We want to find, among 10 crystals that contain indium, one with a transverse speed of sound of 1.9 km/s, give or take 0.1 km/s. I calculate the transverse speed of sound with SevenNet-0+D3(BJ) in SevenNet 0.13.0 for one candidate after the other.

From earlier calculations, the mean nearest-neighbour distance of each candidate is already known. Here they are:

\begin{tabular}{lr}
\hline
candidate & mean nearest-neighbour distance (Å) \\
\hline
ScAl2InO6 (R3) & 1.927 \\
TaIn2SbO8 (Cm) & 2.004 \\
AlGa3In2Sb6 (P3m1) & 2.689 \\
AlInO3 (Cm) & 1.902 \\
AlGa2InSbAs3 (P3m1) & 2.507 \\
ScInCu2O4 (C2/m) & 1.919 \\
YSc3Al4In4N12 (P3m1) & 2.172 \\
In2Sb2Te5Se (R3m) & 2.965 \\
YIn2Cu3O6 (C2/m) & 1.932 \\
AlInCu2O4 (Imm2) & 1.898 \\
\hline
\end{tabular}

In earlier results for crystals that contain indium, the ones with a larger mean nearest-neighbour distance were mostly the ones whose transverse speed of sound was lower, and that guided the order of the search.

First came AlInO3. Its transverse speed of sound came out at 3.1 km/s. Since the result is above the target, I moved to a larger mean nearest-neighbour distance and took AlGa2InSbAs3 (2.507 Å), which gave 1.9 km/s. That matches the target of 1.9 km/s within the tolerance, so this is the crystal I was looking for. It took two runs to find it.